# Choosing the share of Fe replaced by Co for a target lattice parameter c in VFe3N (P4/mmm)

This section looks for the share of Fe replaced by Co that brings the lattice parameter c of VFe3N (P4/mmm) to 3.8381 Å within 0.0002 Å. Each run is a MACE-MPA-0 calculation in MACE. The available settings are 0, 33.3, 66.7, 83.3 and 100 %. Nothing in between can be computed.

Our starting point is 33.3 %, with a result of 3.8567 Å.

Since the value is too high and one run gives no direction, we try 83.3 % next, which gives 3.8376 Å.

Since the target falls between the runs at 33.3 % and 83.3 %, the next run is at 66.7 %, between the two. The result is 3.8381 Å.

This is within the tolerance of the target, so the search stops here.

The table below lists every run described above, in the order in which it was made.

```
share replaced (%)   c (Å)
33.3                3.8567
83.3                3.8376
66.7                3.8381
```